Pressure as a control of the volume per atom in TiVO4 (I-4m2)

This section locates, by PBEsol calculations in Quantum ESPRESSO, the pressure for which the volume per atom of TiVO4 (I-4m2) equals 10.67 Å³ within 0.05 Å³. Calculations are available only at 0, 4, 8, 12 and 16 GPa.

The calculation at 0 GPa, the starting point, gives 10.93 Å³. The value so far is too high. Since pressure lowers the volume per atom, the next run used 8 GPa, which gave 10.40 Å³. A straight line through the last two runs reaches the target at about 3.9 GPa. The nearest available setting, 4 GPa, gives 10.66 Å³. The result meets the target of 10.67 Å³ within the tolerance, ending the search after three runs.